The aim here is to find at which biaxial strain in the (10-10) plane the strain normal to the plane of NaZr2BiO6 (R3) comes to −0.9 %, within 0.2 %. I answer this with MACE-MPA-0+D3(BJ) calculations in MACE 0.3.16. Calculations can be carried out only at the following settings: -2, -1, +1 and +2 %.

My first run used −1 % and gave a value of 0.8 %.

The value obtained so far was too high. Since a crystal that is stretched in a plane usually gets thinner across it, I chose +1 % as the next setting, which gave −0.8 %. With this value inside the tolerance, I stopped the search after two runs in total.